For Al4Sb3As (R3m), we look for the thickness of a film with (11-20) faces that gives an ionisation energy of 5.41 eV within 0.02 eV, using HSE06 calculations in VASP. We first relax all structures with r2SCAN and then run the calculations on them. The setup permits runs at 4.3, 6.4, 8.5 and 10.7 Å. No intermediate or further settings enter the calculation.

The first run, at 6.4 Å, gives 5.47 eV. This is too high, and one run does not show which way to go, so we make a second run at 4.3 Å. It gives 5.75 eV. We turn back and try 10.7 Å instead. The result is 5.37 eV. The target lies between the results at 6.4 Å and 10.7 Å, so we run next at 8.5 Å, between them. It gives 5.41 eV. With this result inside the tolerance around the target of 5.41 eV, the search concludes after four runs.